## Finding the biaxial strain in the (10-10) plane that gives ZnSiN2 (R3m) its target in-plane stress

We want the biaxial strain in the (10-10) plane at which the in-plane stress of ZnSiN2 (R3m) comes to 10.0 GPa, give or take 1.0 GPa. Calculations with PBEsol in GPAW 26.7.0 should tell us. The settings available for runs are -3, -1.5, +1.5 and +3 %, and only those.

We start at +1.5 % and get 5.1 GPa.

So far the result is too low. We know that more stretching needs more tensile stress, so that points to +3 % as the next setting. It gives 9.6 GPa. The search ends here, since this is within the tolerance. Total: two runs.